### Finding the strain along [0001] under uniaxial stress that gives Na4HgP2 (R-3m) a target band gap

Runs with PBEsol in VASP are used to find the strain along [0001] under uniaxial stress at which the band gap of Na4HgP2 (R-3m) equals 1.00 eV within 0.01 eV. Calculations are available only at the following settings: -1.5, -0.75, 0, +0.75 and +1.5 %.

We start at 0 % and obtain 0.92 eV. Since the result is too low and one run cannot tell the direction, a second run follows at +1.5 %. It gives 0.83 eV. From the last two runs, a linear estimate gives about -1.33 %. The closest available setting, -1.5 %, yields 1.00 eV. The result is close enough to the target of 1.00 eV, and the search stops here.